Among 9 films that contain palladium, the aim is one with a net spin moment per atom of 1.112 μB, give or take 0.040 μB. The net spin moment per atom is calculated with PBE in SIESTA for one candidate after another. Before these calculations, the crystal structures had been relaxed with PBEsol.

Earlier calculations already give the density of states near the Fermi level of each candidate, as the table shows.

```
candidate,crystal structure,film,DOS within 0.2 eV of the Fermi level (states/eV per atom)
FeNi2Pd2Pt(100),C2,4.3 Å,1.1
Co3Pd2(110),I4/mmm,7.4 Å,1.0
Ni6PdPt(110),–,"8 Å, Pt at the surface",1.7
CoPd(10-10),R-3m,6.1 Å,1.2
CoNiPdPt(110),P4mm,5.6 Å,1.5
Co3Pd(100),Imm2,3.9 Å,1.2
Co2Pd3(001),–,"10 Å, Co at the surface",1.2
VMnNiPd(110),–,"8 Å, V at the surface",1.1
NiPd(11-20),R-3m,8.0 Å,1.6
```

Previous results offer a hint for films that contain palladium: where the density of states near the Fermi level is higher, the net spin moment per atom is mostly smaller.

The first candidate is Ni6PdPt(110), and its net spin moment per atom comes out as 0.618 μB. Since the value is below the target, CoNiPdPt(110) follows, its density of states near the Fermi level of 1.5 states/eV per atom being lower. It returns 0.890 μB. Below the target, then. Next in line is CoPd(10-10), chosen for its lower density of states near the Fermi level of 1.2 states/eV per atom, and it gives 1.117 μB. This is the crystal the search was looking for, found after three runs.